Our target is a uniaxial stress of 0.5 GPa for NiCuPd2Sn4 (C2/m), within 0.1 GPa. We vary the strain along [001] under uniaxial stress and calculate each setting with HSE06 in the unnamed code. We restrict the search to -2.4, -1.2, +1.2 and +2.4 %, since the setup allows runs at these settings only.

The first run, at -2.4 %, gives -1.2 GPa. The result so far is too low. Since more stretching needs more tensile stress, the search moves to -1.2 %, which gives -0.7 GPa. A straight line through the last two runs reaches the target at about +1.7 %. The nearest available setting is +1.2 %, and it gives 0.5 GPa. The value is close enough to 0.5 GPa, so no further runs follow.